# Locating the biaxial strain in the (001) plane at which MgSiAs2 (I-42d) attains a required volume per atom

Using the unnamed code with PBEsol, we determined which biaxial strain in the (001) plane brings the volume per atom of MgSiAs2 (I-42d) to 23.468 Å³, allowing a deviation of 0.030 Å³. Runs are available at -3, -1.5, 0, +1.5 and +3 % and at no other settings.

The initial setting of −1.5 % results in 23.119 Å³. The current value is too low. As stretching a crystal usually gives it more volume, the appropriate next setting is +1.5 %, and this yields 23.421 Å³.

The previous step fell short of the target while moving the right way. The next setting, +3 %, gives 23.484 Å³. With the target of 23.468 Å³ now matched within the tolerance, the search ends after three runs. Interpolated between the calculated settings, the exact value 23.468 Å³ lies at approximately +2.62 %.

A full record of the runs, in the order in which they were made, is given below.

```
strain (%)	volume per atom (Å³)
-1.5	23.119
1.5	23.421
3	23.484
```